We search 10 crystals of space group R3m for a maximum zone-centre phonon frequency without LO shift of 174.2 cm⁻¹, with a tolerance of 7.0 cm⁻¹, calculating one candidate at a time with r2SCAN+rVV10 in VASP.

The table below lists the mean nearest-neighbour distance of every candidate, taken from earlier calculations.

```
candidate	mean nearest-neighbour distance (Å)
GeBi2Te4	3.02
GeSb2Te4	2.97
MoSe2	2.53
GeSb2Se4	2.77
ScSbTeSe2	2.81
GaInSe3	2.50
GeTe	2.82
TaSiC2	1.78
GeSe	2.64
MoTeSe	2.60
```

Previous work on crystals of space group R3m shows that a larger mean nearest-neighbour distance mostly comes with a lower maximum zone-centre phonon frequency without LO shift, which gives us a sensible order in which to try the candidates.

For TaSiC2, the first candidate, the calculated maximum zone-centre phonon frequency without LO shift is 824.4 cm⁻¹. To bring the value down, we pick a crystal with a larger mean nearest-neighbour distance: GeBi2Te4, at 3.02 Å. This gives 178.3 cm⁻¹. The target of 174.2 cm⁻¹ is met within the tolerance, so this is the crystal we wanted.